## Screening of films with (010) faces that contain phosphorus for a target electron affinity

It was to be determined which of 13 films with (010) faces that contain phosphorus has an electron affinity of 4.404 eV within 0.030 eV. Candidates were calculated one after the other using GPAW 26.7.0 at the LDA level. Structural relaxation had been performed with r2SCAN before the calculations reported here.

From earlier calculations, the following values of band gap are available for the candidates.

| candidate | crystal structure | film | band gap (eV) |
|---|---|---|---|
| AlGaInP3(010) | Cm | 3.9 Å | 1.963 |
| Al4Sb2AsP(010) | Cm | 10.4 Å | 0.548 |
| AlGa2InP4(010) | Cm | 9.8 Å | 1.489 |
| Al2GaAs2P(010) | Imm2 | 11.9 Å | 1.051 |
| AlIn2AsP2(010) | Cm | 10.3 Å | 1.019 |
| AlB3P2N2(010) | Cm | 7.6 Å | 0.754 |
| Al2Ga2AsP3(010) | Cm | 9.8 Å | 0.909 |
| GaIn2AsP2(010) | Cc | 18.5 Å | 0.776 |
| Al3Ga2P5(010) | Cm | 7.7 Å | 1.285 |
| Ga4InP5(010) | Cm | 3.9 Å | 1.818 |
| Al2GaAsP2(010) | Imm2 | 3.9 Å | 1.978 |
| OsP2(010) | Pnnm | 17.7 Å | 0.593 |
| Ga2InAsP2(010) | Cm | 8.0 Å | 1.164 |

Since, for films with (010) faces that contain phosphorus, a larger band gap has mostly been accompanied by a smaller electron affinity in earlier results, candidates are chosen with this in view.

For GaIn2AsP2(010), calculated first, the result was 4.499 eV. The value exceeds the target. Accordingly, Al2Ga2AsP3(010), whose band gap is larger at 0.909 eV, was calculated next and yielded 4.690 eV. The result for Al2Ga2AsP3(010) moved away from the target, contrary to the rule of thumb. The band gap is therefore not the only factor, and the search was continued. A result above the target was obtained, so AlGa2InP4(010) was selected, having a larger band gap of 1.489 eV. The calculation gave 4.138 eV. A linear estimate from the last two results placed the target at a band gap of about 1.210 eV. The nearest candidate left was Ga2InAsP2(010) (1.164 eV), which gave 4.238 eV. Since the last result was too low, a candidate with a smaller band gap was taken. For AlIn2AsP2(010) (1.019 eV), 4.391 eV was obtained. The target of 4.404 eV is thus met within the tolerance, and the search is concluded after five runs.